For CdCu2SiTe4 (I-42m), we look for the pressure at which the lattice parameter a comes to 5.887 Å within 0.010 Å. All runs use PBEsol and are done in GPAW 26.7.0. Runs can be done at 0, 2, 4 and 8 GPa, but not at any setting in between or beyond.

At 4 GPa, the first result is 5.967 Å. The current result is too high. Given that pressure usually shortens the lattice parameters, the setting 8 GPa is the sensible next step, and it yields 5.881 Å. That meets the target: at 8 GPa the result is 5.881 Å, after two runs in total. Between the runs, an interpolated estimate for exactly 5.887 Å is about 7.72 GPa.